This search determines the biaxial strain in the (11-20) plane that brings the mean nearest-neighbour distance of SnC (P6_3mc) to 2.164 Å, within 0.002 Å. Calculations use PBEsol and are performed in GPAW 26.7.0. Runs are available only at the following settings: -2.4, -1.6, -0.8 and 0 %.

At 0 %, the calculated value is 2.175 Å. The current result is too high. It is known that stretching a crystal usually moves its atoms apart. Accordingly, -1.6 % is chosen next. Result: 2.154 Å.

Assuming a linear dependence between the last two runs gives -0.84 %. The closest setting available, -0.8 %, yields 2.165 Å. The result agrees with the target of 2.164 Å within the tolerance. The search is complete after three runs.